### Finding a target maximum zone-centre phonon frequency without LO shift among crystals of space group I4/mmm

Which of these 12 crystals of space group I4/mmm has a maximum zone-centre phonon frequency without LO shift of 257 cm⁻¹, within 20 cm⁻¹? Each candidate is calculated in turn, with SevenNet-0 in SevenNet. From earlier calculations, the volume per atom is known for every candidate. It is listed below.

| candidate | volume per atom (Å³) |
|---|---|
| HfTi2N3 | 10.441 |
| Ta3Cu2 | 15.971 |
| Nb2W2C3 | 12.296 |
| Fe2NiPt | 12.532 |
| CsRb3Br2F2 | 35.692 |
| Mg5Cu2O7 | 9.636 |
| MnNi4Ge3 | 12.366 |
| Mg6HgO7 | 10.717 |
| Mg2ScPO2 | 14.046 |
| Ba3Zr2Te7 | 37.722 |
| W2Mo3 | 16.086 |
| Ta2Mo3 | 16.777 |

In crystals of space group I4/mmm, the maximum zone-centre phonon frequency without LO shift is mostly lower where the volume per atom is larger. Earlier results show this, and we use it to choose.

The first candidate is Mg6HgO7. Its maximum zone-centre phonon frequency without LO shift comes out at 597 cm⁻¹.

The last result is too high. So a crystal with a larger volume per atom is next: Ba3Zr2Te7, with 37.722 Å³. It gives 159 cm⁻¹.

The result is below the target. So the next pick is Ta2Mo3, with a smaller volume per atom of 16.777 Å³. It gives 173 cm⁻¹.

Too low. Next comes a crystal with a smaller volume per atom, Fe2NiPt (12.532 Å³). Result: 214 cm⁻¹.

The value falls short. The choice moves to a smaller volume per atom: Nb2W2C3, at 12.296 Å³. It gives 585 cm⁻¹.

Since the result is too high, the next candidate has a larger volume per atom. This is MnNi4Ge3, with 12.366 Å³. Its result: 252 cm⁻¹.

This crystal matches the target 257 cm⁻¹. The search stops after six runs.